We ask at which pressure the lattice parameter c of AuBiH4 (Cmmm) reaches 3.195 Å, within 0.005 Å, and answer with LDA calculations in SIESTA 5.4.2. Here the calculation accepts only a few settings, namely 0, 1.5, 3, 4.5 and 6 GPa.

We start with 0 GPa and obtain 3.149 Å. Our first choice is the setting at one end of the range, and the result is too low. Only one side is left to search. We continue with 3 GPa, which gives 3.231 Å.

A straight line through the last two runs reaches the target at about 1.7 GPa. The nearest available setting is 1.5 GPa, which gives 3.198 Å. The result matches 3.195 Å within the tolerance, which ends the search.